This work finds, by CHGNet 0.3.0 calculations with the chgnet package, the strain along [0001] under uniaxial stress for which the volume per atom of Li8CoO6 (P6_3cm) equals 9.68 Å³ to within 0.01 Å³. Runs are available at -1, 0, +1 and +2 % and at no intermediate values.

Initially, at 0 %, the value is 9.62 Å³. At this stage the result is too low. It is known that stretching a crystal usually gives it more volume. The search therefore moves to +1 %, which yields 9.67 Å³. This lies within the tolerance of the target, so the search ends after two runs.